This memo reports a search among 13 films with (100) faces for one with a surface energy of 0.392 J/m², to within 0.040 J/m². Candidates are calculated one after another with MACE-MPA-0+D3(BJ) using MACE 0.3.16. Known values of the mean nearest-neighbour distance, from earlier calculations, are as follows.

```
candidate        crystal structure    film  mean nearest-neighbour distance (Å)
Ga2SbP(100)                 Pmn2_1   4.1 Å                                2.398
LiGaS2(100)                 Pmn2_1   9.5 Å                                2.235
BaSrZr2O6(100)               I-42m  11.8 Å                                2.166
Mg2Zn3O5(100)                 C2/m   6.8 Å                                2.032
Sr2MgB2O6(100)                C2/m   8.0 Å                                1.664
CdSnO3(100)                   C2/m  11.6 Å                                2.086
CdAg2SiTe4(100)              I-42m   9.4 Å                                2.605
MgSiO3(100)                   C2/m  15.6 Å                                1.779
Na5Br2Cl3(100)                C2/m  13.6 Å                                2.779
P3N5(100)                     Imm2   3.9 Å                                1.597
ZrO2(100)                 P4_2/nmc   3.6 Å                                2.016
HgTe(100)              zinc blende   4.6 Å                                2.785
Nb2O5(100)                    C2/m  13.0 Å                                1.885
```

Guided by earlier results for films with (100) faces, where a larger mean nearest-neighbour distance mostly came with a lower surface energy, the search picks candidates accordingly.

1. Run 1: P3N5(100), with 2.393 J/m².
2. Next, HgTe(100), picked for its larger mean nearest-neighbour distance of 2.785 Å because the last value was too high. It returns 0.240 J/m².
3. A straight line through the last two results puts the target at a mean nearest-neighbour distance of about 2.701 Å. Of the remaining candidates, Na5Br2Cl3(100) comes nearest (2.779 Å), and it gives 0.390 J/m².

The crystal meets the requirement, so no further candidates are checked. Total: three runs.